## On the biaxial strain in the (0001) plane required for a given volume per atom of Ti (hcp)

The aim is to find the biaxial strain in the (0001) plane at which the volume per atom of Ti (hcp) equals 16.51 Å³, within a tolerance of 0.03 Å³. The calculations use PBEsol in the unnamed plane-wave code. The set of settings at which calculations were possible is limited to -1.6, -0.8, 0, +0.8 and +1.6 %.

The first calculation, at +0.8 %, gives 16.88 Å³. The value obtained so far is too high. Since stretching a crystal usually gives it more volume, the next run uses 0 %, which gives 16.73 Å³. A straight line through the last two results reaches the target at about -1.17 %. The nearest available setting is -0.8 %, which gives 16.58 Å³. The value approached the target without reaching it, so the setting is taken further, to -1.6 %, where the result is 16.43 Å³. No setting satisfies the requirement. The target, 16.51 Å³, falls between the results obtained with the neighbouring settings -1.6 % and -0.8 %, and neither is within the tolerance. Setting -0.8 % comes nearest, with 16.58 Å³. Interpolating linearly between the two gives approximately -1.17 %.